For Tl3AsS3 (R3m), I want to know at which pressure the band gap equals 0.52 eV to within 0.01 eV. I run Quantum ESPRESSO with PBEsol at a series of settings to find out. I have set up calculations at 0, 0.5, 1 and 1.5 GPa only. Settings between these values are not possible.

At 0 GPa I get 0.67 eV. Since the first value, taken at one end of the available settings, was too high, the remaining candidates all lie on a single side. Next comes 0.5 GPa, and it gives 0.58 eV. A straight line through the last two runs reaches the target at about 0.83 GPa. The nearest available setting is 1 GPa, which gives 0.51 eV. This result lies within the tolerance, and I ended the search at this point.